## Finding the right pressure for a chosen elastic constant C12 in AlH3 (R-3c)

We want the pressure at which AlH3 (R-3c) has an elastic constant C12 of 7.1 GPa, to within 1.0 GPa, and we find it with PBEsol calculations in Quantum ESPRESSO. The possible settings are 0, 1.5, 3, 4.5 and 6 GPa. Runs at other values are not an option.

At 6 GPa, the first calculation comes out at 12.4 GPa.

The opening run sat at one end of the range of settings, and its value was too high. With only one direction left to explore, we move to 4.5 GPa, which produces 7.4 GPa. This meets the target of 7.1 GPa within the tolerance, so no further runs are needed. In all, the search took two runs.